**Finding the isotropic strain at which GaCuSe2 (chalcopyrite) attains a chosen shortest interatomic distance**

Using PBE in the unnamed code, I searched for the isotropic strain at which the calculated shortest interatomic distance of GaCuSe2 (chalcopyrite) equals 2.370 Å to within 0.004 Å. Calculations can be carried out only at the following settings: -3, -2.25, -1.5, -0.75 and 0 %.

The first run, at 0 %, gave 2.430 Å. It is known that stretching the lattice lengthens the bonds. As my value so far was too high, I moved to −0.75 %, where the calculation gave 2.410 Å.

A straight line through the last two runs reaches the target at about −2.25 %. The nearest available setting is −2.25 %, which gave 2.372 Å. This is close enough to 2.370 Å to fall within the tolerance, so no further runs were needed.

Below, each of the runs described above appears in the order in which I performed it.

```
strain (%)	shortest distance (Å)
0	2.430
-0.75	2.410
-2.25	2.372
```